### Pressure required for a target mean nearest-neighbour distance of Zr4Al3C6 (P6_3/mmc)

At which pressure does the mean nearest-neighbour distance of Zr4Al3C6 (P6_3/mmc) reach 2.149 Å, within 0.002 Å? Calculations with SevenNet-l3i5 in SevenNet 0.13.0 answer this. Settings other than 0, 2.5, 5 and 10 GPa are not available.

Starting at 0 GPa gives 2.180 Å.

So far the value is too high, and pressure usually brings the atoms closer together. This points to 5 GPa, which gives 2.164 Å.

By a straight line through the last two results, the target lies at about 9.7 GPa. Run at the nearest setting, 10 GPa: 2.148 Å.

This meets the target within the tolerance, and no further runs are needed.